Calculations with PBEsol in VASP determine the biaxial strain in its plane that brings the minimum direct gap of AlGaTe2 (single layer) to 2.109 eV within 0.020 eV. Of all settings, only -1.6, -0.8, 0, +0.8 and +1.6 % can be used for runs.

At 0 %: 2.201 eV.

The value is too high, and the direction is not yet known. A second run at +0.8 % gives 2.099 eV.

That matches 2.109 eV within tolerance, and the search stops here, after two runs.